Biaxial strain in the (100) plane needed for a given density in ZnSiO3 (Ibam)

Calculations with MACE-MPA-0, run in MACE, were used to find the biaxial strain in the (100) plane that brings the density of ZnSiO3 (Ibam) to 3.267 g/cm³, allowing a deviation of 0.005 g/cm³. For this question the available runs cover -2, -1, 0, +1 and +2 % only.

The first run, at 0 %, gives 3.240 g/cm³. So far the result is too low. It is known that stretching a crystal usually lowers its density, so -2 % is the natural next step, and it gives 3.319 g/cm³. By a linear estimate from the last two runs, the target should lie near -0.7 %. Using the closest available setting, -1 %, gives 3.267 g/cm³. With this the result falls inside the tolerance, so no further runs are needed.